The biaxial strain in the (001) plane required for a chosen density of states near the Fermi level in Mg2Ge2Te3Se3 (Cm)

The density of states near the Fermi level of Mg2Ge2Te3Se3 (Cm) depends on the biaxial strain in the (001) plane. We seek the setting that gives 0.167 states/eV per atom, within 0.002 states/eV per atom, using calculations with rev-vdW-DF2 in Quantum ESPRESSO 7.5. Only the settings -2, -1, 0, +1 and +2 % may be used for runs. Intermediate values are not accessible.

A first calculation at 0 % gives a value of 0.160 states/eV per atom.
This value is too low. One run alone cannot show which way to go, so we next calculate at +2 %, with the result 0.091 states/eV per atom.
Since the last step went the wrong way, we reverse direction and try -1 %. This gives 0.171 states/eV per atom.
We conclude that the target of 0.167 states/eV per atom cannot be met with the available settings. It falls between the results for -1 % and 0 %, neighbours in the list, and both miss the tolerance. The closest result, 0.171 states/eV per atom, belongs to -1 %. A linear fit between the two points reaches the target at about -0.6 %.